This entry seeks the pressure at which MgF2 (fluorite) has a minimum direct gap of 8.266 eV. A deviation of 0.040 eV is accepted. The runs use r2SCAN in the unnamed code. Each run must use one of the settings 0, 4, 8 and 16 GPa.

The first run, at 0 GPa, gives 8.029 eV.

The first setting tried was the outermost one available. The value it produced was too low. Only one direction is left open. The next run uses 4 GPa and returns 8.279 eV.

The tolerance is met. The search is complete after two runs.